This page tracks a search for the pressure that brings the mean nearest-neighbour distance of CuInS2 (I-42d) to 2.3076 Å within 0.0030 Å, with each run done in the chgnet package at the CHGNet 0.3.0+D3(BJ) level. Runs are only possible at the following settings: 0, 1.5, 3, 4.5 and 6 GPa.

Starting from 0 GPa, the result is 2.3317 Å. Our current value is too high. Physics points the way here: pressure usually brings the atoms closer together. Following that, we moved to 3 GPa and obtained 2.3018 Å.

The target now lies between the results at 0 GPa and 3 GPa, so the next run is at 1.5 GPa, between the two. It gives 2.3145 Å. We have to stop here without a match. The settings 1.5 GPa and 3 GPa sit next to each other, and their results bracket the target of 2.3076 Å, but both miss it by more than the tolerance allows. The better one is 3 GPa, at 2.3018 Å, and a straight line between them crosses the target near 2.3 GPa.